### The effective hole mass of crystals of two elements: a search for a given value

Calculations with PBE in FLEUR MaX-R8.1 are performed on one candidate at a time to find which of 14 crystals of two elements has an effective hole mass of 2.7 mₑ, within 0.1 mₑ. The crystal structures had previously been relaxed with PBEsol. The following table lists the candidates together with their band gap, taken from earlier calculations.

```json
[
  {"candidate": "SrSe", "structure": "rock salt", "band gap (eV)": 2.16},
  {"candidate": "BaF2", "structure": "fluorite", "band gap (eV)": 6.90},
  {"candidate": "KCl", "structure": "rock salt", "band gap (eV)": 5.26},
  {"candidate": "SrH2", "structure": "fluorite", "band gap (eV)": 0.84},
  {"candidate": "SrS", "structure": "rock salt", "band gap (eV)": 2.44},
  {"candidate": "Mg3P2", "structure": "Pn-3m", "band gap (eV)": 1.09},
  {"candidate": "GaN", "structure": "zinc blende", "band gap (eV)": 1.78},
  {"candidate": "CaCl2", "structure": "fluorite", "band gap (eV)": 4.84},
  {"candidate": "PbS", "structure": "rock salt", "band gap (eV)": 0.30},
  {"candidate": "PbCl2", "structure": "fluorite", "band gap (eV)": 3.38},
  {"candidate": "Na3P", "structure": "P6_3/mmc", "band gap (eV)": 0.49},
  {"candidate": "Si5Sn3", "structure": "P-43m", "band gap (eV)": 0.47},
  {"candidate": "NaCl", "structure": "rock salt", "band gap (eV)": 5.17},
  {"candidate": "Si3Ge", "structure": "P3m1", "band gap (eV)": 0.39}
]
```

For crystals of two elements, it is known from earlier results that the effective hole mass is mostly larger where the band gap is larger. This relation served as a guide in the search.

The first crystal examined is SrH2, and its effective hole mass is 0.3 mₑ. This result is too low, so a crystal with a larger band gap is taken next: KCl, with a band gap of 5.26 eV. It gives 1.6 mₑ. To raise the result, a crystal with a larger band gap is selected: BaF2 (6.90 eV). Its calculation yields 3.4 mₑ. After three runs, the search was concluded without a match. A band gap between 5.26 eV and 6.90 eV is indicated for the sought crystal by the guiding rule and the data collected, but no untried candidate lies within that range. The nearest result was that of BaF2, 3.4 mₑ.